Finding the biaxial strain in the (001) plane at which TiMoS4 (P2/m) reaches a target density of states near the Fermi level

The question addressed here is which biaxial strain in the (001) plane brings the density of states near the Fermi level of TiMoS4 (P2/m) to 0.60 states/eV per atom, to within 0.01 states/eV per atom, and it is answered by a series of PBE+D3(BJ) calculations with VASP. The setup permits computations at 0, +1, +2 and +3 %, and no further settings are included in the series.

At +1 %, the starting point of the search, the result is 0.57 states/eV per atom.

The result lies below the target. One run alone does not reveal the direction in which to move, so we try +2 % next and obtain 0.60 states/eV per atom.

Since this falls inside the tolerance, the search ends, after two runs in total.